## Finding a crystal with a chosen ionisation energy among single layers

Among 13 single layers, one with an ionisation energy of 5.4 eV is sought. The tolerance is 0.1 eV. Calculations run one by one with VASP 6.6.1 and SCAN. These calculations start from structures relaxed with PBE.

The following table shows the band gap for each candidate. The values come from earlier calculations.

| candidate | band gap (eV) |
|---|---|
| Pb4SO3 | 1.8 |
| Hf3SeS5 | 1.4 |
| CdSiCl6 | 4.3 |
| CdGeCl6 | 2.9 |
| Sb2TeSe2 | 0.9 |
| Mo2SeS3 | 1.7 |
| Sb2Se3 | 0.9 |
| PtSnS4 | 1.6 |
| Ge2BrN | 1.2 |
| GeTe | 0.9 |
| Ge4TeSe3 | 1.1 |
| CdSnCl6 | 3.4 |
| ZrPtS4 | 1.1 |

Among single layers, a larger band gap mostly goes with a higher ionisation energy. This rule comes from earlier results. It is used to pick the next candidate.

First, CdGeCl6 is calculated. It gives 8.1 eV. This is above the target. The next candidate should have a smaller band gap. The choice is Sb2Se3 (0.9 eV), which gives 5.4 eV. This crystal is the one that was looked for.